Tuning the refractive index of Sr2H2BrCl (P4mm) by pressure

Which pressure brings the refractive index of Sr2H2BrCl (P4mm) to 2.09, within 0.01? PBE+D2 calculations in Quantum ESPRESSO are made at several settings to find out. All calculations use crystal structures relaxed previously with PBEsol. Runs are available only at 0, 4, 8, 12 and 16 GPa.

Starting at 4 GPa gives a value of 1.99.

The value is below the target. To find the direction, a second run is made at 0 GPa, giving 1.95.

Going the other way, to 8 GPa, gives 2.03, since the last step was in the wrong direction.

The last step went the right way but not far enough, so the next run is at 12 GPa. It gives 2.06.

By a straight line through the two latest values, the target lies at about 16.0 GPa. At 16 GPa, the nearest setting, the result is 2.09.

This is within the tolerance. The search ends after five runs.